Searching crystals of space group C2 for a target minimum direct gap

Using PBE in GPAW, we calculate the minimum direct gap of 12 crystals of space group C2 one at a time until we find one that reaches 1.456 eV within 0.100 eV. All crystal structures had first been relaxed with PBEsol, and the calculations were then carried out on those structures.

The table below lists the mean atomic mass of every candidate, which is known in advance.

```
candidate    mean atomic mass (u)
Al3InHg2Se8                 87.77
K2Hg3Ge2S8                  72.11
LuYSi2O7                    39.28
BaLaBiCl8                   69.89
ZrSi3O8                     25.29
Hf2SiGeO8                   48.81
KLiTa2O6                    50.39
HfMoO5                      50.63
Si3Ge3N8                    29.59
NaLi3H8N4                    6.74
BaSrGa4Te8                 108.90
Mg2Cd2Te3Se                 91.90
```

Within crystals of space group C2, earlier results show that a smaller minimum direct gap is mostly found together with a higher mean atomic mass, and we let this guide the choice.

The first candidate is NaLi3H8N4, and the calculation gives a minimum direct gap of 2.861 eV. This is too high, so a crystal with a higher mean atomic mass is chosen next: LuYSi2O7, with a mean atomic mass of 39.28 u. It gives 4.897 eV. The rule of thumb fails for LuYSi2O7, whose result lies further from the target, and this reminds us that the mean atomic mass is not the only influence. We carry on with the search. As the last result is too high, we pick BaSrGa4Te8, whose mean atomic mass of 108.90 u is higher, and find 0.601 eV. By a linear estimate from the last two results, the target should lie at a mean atomic mass of about 95.04 u. The candidate left that comes nearest is Mg2Cd2Te3Se, with 91.90 u, and its result is 1.447 eV. With this result inside the tolerance, we have found the crystal we were looking for.